**Screening crystals of space group P4/mmm for a target volume per atom**

Calculations with PET-MAD-S 1.6 in UPET were run on one candidate at a time to find which of 10 crystals of space group P4/mmm had a volume per atom of 9.7 Å³, within 1.0 Å³. For each candidate, the mean atomic mass was known beforehand:

```
candidate,mean atomic mass (u)
CsGeI2Br,107.8
ZrHfO4,55.6
Ga2PN,46.1
TiVCN,31.2
NbMo5,95.4
BaMg2Pb,98.3
ScInN2,46.9
RbIBr2,93.0
Zn2CoAg,74.4
NbPtRh2,123.5
```

Candidates were picked using a trend seen in earlier results for crystals of space group P4/mmm, where those with a higher mean atomic mass mostly showed a larger volume per atom. The first calculation, for Ga2PN, gave 13.3 Å³. Since the last result exceeded the target, TiVCN was tried next, as its mean atomic mass of 31.2 u was lower. It gave 9.3 Å³. This crystal was accepted as the one sought, which ended the search.